Among 15 crystals that contain hafnium, one with a formation energy of −2.5629 eV/atom ± 0.1000 eV/atom is to be found. PBE calculations in GPAW are made for one candidate at a time.

From earlier calculations, the following values of volume per atom are available for the candidates:

```
candidate	structure	volume per atom (Å³)
ZrHfSi4	F222	16.5
Hf5GeN8	R-3m	13.0
HfN	WC type	12.1
HfNbN2	P3m1	14.1
HfSn3O8	P2/m	12.6
Hf3Ge3N8	C2	12.8
HfTiCN	C2/m	11.2
HfSn3O8	Cmmm	12.6
HfRhSi	P-62m	15.9
Ba2SrHf3O9	Cmmm	14.8
ZrHfSi4Sn2O16	P-4m2	11.1
Hf4Si3Ge	P2/m	18.1
HfCo2RhIr3As4	Amm2	15.1
Hf3GeO8	P-4m2	11.2
Sr2HfSi2O8	P4bm	14.8
```

Earlier results for crystals that contain hafnium show that those with a larger volume per atom mostly have a higher formation energy. This was used to guide the choice of candidates.

For HfSn3O8 (Cmmm), the first candidate, a formation energy of −2.0764 eV/atom is calculated. With the result above the target, HfTiCN is calculated next, as its volume per atom of 11.2 Å³ is smaller. This yields −1.3267 eV/atom. For HfTiCN, the value moved away from the target, contrary to the rule of thumb. The volume per atom is therefore not the only factor, and the search goes on. With the result above the target, ZrHfSi4Sn2O16 is calculated next, as its volume per atom of 11.1 Å³ is smaller. This yields −2.5539 eV/atom. The target of −2.5629 eV/atom is met within the tolerance, so this crystal is the one that was looked for.